What thickness of a film with (0001) faces gives SiO2 (P3_221) the electron affinity we are after

You wanted to know what thickness of a film with (0001) faces brings the electron affinity of SiO2 (P3_221) to 4.92 eV, give or take 0.01 eV. I ran PBEsol calculations in VASP 6.6.1 to find out. The set-up only allows runs at 7.3, 9.1, 10.9 and 12.7 Å, so I can't check any intermediate values.

At 10.9 Å, the starting point, the result was 4.65 eV. Since the result is below the target and one run says nothing about the direction, I ran a second calculation at 12.7 Å, which came to 4.63 eV.

The result got worse rather than better, so I tried the opposite direction with a run at 9.1 Å, which gave 4.69 eV. Since the value moved towards the target without reaching it, I carried on in the same direction to 7.3 Å, which gave 4.92 eV. That falls within the tolerance, so no further runs were needed.

All the runs are set out below in chronological order.

```
thickness (Å)  electron affinity (eV)
10.9                             4.65
12.7                             4.63
9.1                              4.69
7.3                              4.92
```